To find the biaxial strain in the (001) plane at which the density of states near the Fermi level of Co2NiPt (C2/m) is 1.03 states/eV per atom, within 0.01 states/eV per atom, I ran a series of calculations with PBE in FLEUR MaX-R8.1. For the structures, I took the ones previously relaxed with PBEsol. Runs are possible only at 0, +1.2, +2.4 and +3.6 %, so that is the set of settings to choose from.

At +1.2 %, the first calculation came out at 1.07 states/eV per atom. The value was too high. A single run says nothing about the direction, so the second run went to +2.4 %, where the result was 1.12 states/eV per atom.

The last two runs, joined by a straight line, point to about +0.2 %. I ran the nearest setting available, 0 %, which came out at 1.03 states/eV per atom. Since this lies within the tolerance, the search was complete after three runs.